The aim here is to identify, among 14 crystals that contain zinc, a crystal whose formation energy equals −0.983 eV/atom within 0.100 eV/atom. Candidates are calculated one after another with LDA in VASP 6.6.1.

Earlier calculations provide the mean nearest-neighbour distance for every candidate, as given in the following table.

```
candidate           mean nearest-neighbour distance (Å)
ZnAl (P4/mmm)                                     2.593
Mg2ZnO3 (P-3m1)                                   2.083
MgZn4S5 (I-4m2)                                   2.313
MgZn3S4 (Pm-3m)                                   2.508
ZnCu2SiSe4 (I-4)                                  2.335
ZnHgTeS (P3m1)                                    2.431
MgZnO2 (Cm)                                       1.948
Zn2SeS (P3m1)                                     2.336
Zn4SiGe3N8 (P1)                                   1.852
Zn4PbSe5 (Imm2)                                   2.461
ZnCd3Pt3Sn (Pmm2)                                 2.757
ZnFe3 (Cu3Au type)                                2.486
RbZn2AsSe (I-4m2)                                 2.534
Zn2Cd2TeSe3 (R3m)                                 2.511
```

The choice is guided by a trend in earlier results for crystals that contain zinc: those with a larger mean nearest-neighbour distance mostly show a higher formation energy.

1. The search begins with ZnCd3Pt3Sn, whose formation energy is calculated to be −0.182 eV/atom.
2. To lower the result, the search moves to a smaller mean nearest-neighbour distance, selecting MgZn3S4 (2.508 Å). The value obtained is −0.856 eV/atom.
3. A straight line through the last two results places the target at a mean nearest-neighbour distance of about 2.461 Å. Of the remaining candidates, Zn4PbSe5 comes closest, with 2.461 Å, and gives −0.538 eV/atom.
4. Against the expected tendency, Zn4PbSe5 lies further from the target than before. The mean nearest-neighbour distance evidently does not determine the outcome on its own, and the search proceeds. Being too high, this value points to a crystal with a smaller mean nearest-neighbour distance. MgZn4S5, with 2.313 Å, is calculated next and gives −1.011 eV/atom.

With this value, the crystal meets the target of −0.983 eV/atom and the search is complete after four runs.